A prescribed volume per atom for Si7GeSn2 (Cm) and the biaxial strain in the (010) plane required to reach it

The biaxial strain in the (010) plane at which the volume per atom of Si7GeSn2 (Cm) attains 24.087 Å³, to within 0.070 Å³, is to be determined. For this purpose, calculations are carried out with PBE using VASP. The settings open to calculation are restricted to -2, -1, 0, +1 and +2 %.

At 0 %, the first run yields 23.393 Å³.

Because the current result is too low and stretching a crystal usually gives it more volume, the search proceeds to +2 %. The value found there is 24.131 Å³.

The target of 24.087 Å³ is reached at +2 %, where 24.131 Å³ is found, and the search is concluded after two runs.

Interpolated between the runs, the setting for exactly 24.087 Å³ is about +1.88 %.